Screening crystals that contain oxygen by band gap

Which of these 14 crystals that contain oxygen reaches a band gap of 2.75 eV? A miss of up to 0.20 eV is allowed. We compute the band gap of one candidate after another, using PBE in ABINIT 10.8.3. Structural relaxation was done first, with PBEsol, not with the method used for the values here.

We start from the mean atomic mass, which is known for all candidates:

```
candidate,mean atomic mass (u)
WSnO5 (Pm),54.6
Na2ZrMoO6 (R3),32.9
Ba2NbVO6 (P4/mmm),51.5
GaPO4 (I-4),27.4
TaNbO5 (I4mm),50.6
SnSiO4 (Cmmm),35.1
SiCO4 (C222_1),17.3
Li2TaNbO6 (P4/mmm),38.4
Ba2TaSnO6 (P4/mmm),67.0
AgNbO3 (R3c),49.8
YNbO4 (C2/c),41.0
Mg2ZnO3 (Immm),27.0
CaZnO2 (Cmmm),34.4
AlInO3 (R3c),38.0
```

Earlier work on crystals that contain oxygen helps here. In those crystals, the band gap mostly falls as the mean atomic mass rises. So we pick candidates accordingly. Ba2NbVO6 comes first. Its band gap is 0.00 eV. That is too low. So we pick a crystal with a lower mean atomic mass: Na2ZrMoO6, whose mean atomic mass is 32.9 u. It gives 2.07 eV. A straight line through the last two results puts the target at a mean atomic mass of about 26.8 u. Of the candidates left, Mg2ZnO3 comes nearest, at 27.0 u, and it gave 2.88 eV. This is the crystal we were looking for.